In this part I wanted to find out which of 9 crystals that contain aluminium has an effective hole mass of 0.43 mₑ, within 0.03 mₑ. I calculated the effective hole mass for one candidate at a time with PBE in Quantum ESPRESSO 7.5. Earlier calculations give the minimum direct gap for every candidate. I list them below.

```
candidate          minimum direct gap (eV)
Al8As3P5 (Pm)                          1.7
Al4SbAs2P (R3m)                        0.6
YSc2Al2N5 (C2/m)                       1.6
Al4N3F3 (C2)                           3.1
Sc2Al3BiO9 (Cmmm)                      2.0
AlGa3In2N6 (P3m1)                      0.5
Al2GaP3 (Cc)                           2.0
AlGaSbP (R3m)                          0.3
Al6GaSb7 (R3m)                         0.6
```

Earlier results for crystals that contain aluminium show that those with a larger minimum direct gap mostly have a larger effective hole mass. I used this to guide my choice.

The search started with AlGaSbP, whose effective hole mass turned out to be 0.13 mₑ.

Because the result was too low, I looked for a larger minimum direct gap and chose Al4SbAs2P at 0.6 eV. I got 0.26 mₑ.

This was too low, so I chose a crystal with a larger minimum direct gap next: YSc2Al2N5, whose minimum direct gap is 1.6 eV. It gave 0.42 mₑ.

So this is the crystal I was searching for, and I stopped at this point.